For TaNb4P5 (P-6m2), the strain normal to the plane is to reach -1.55 %, within 0.10 %. The biaxial strain in the (0001) plane needed for this is found with PBE calculations in VASP. The available runs are limited to -2, -1, +1 and +2 %.

The first setting is -2 %. It gives 1.44 %. The result so far is too high. Since a crystal that is stretched in a plane usually gets thinner across it, the next setting is +1 %. It gives -0.84 %. By a linear estimate from the last two runs, the target lies at about +1.9 %. The next run is at +2 %, the closest setting. It gives -1.55 %. With this, the target is reached. Three runs were needed in total.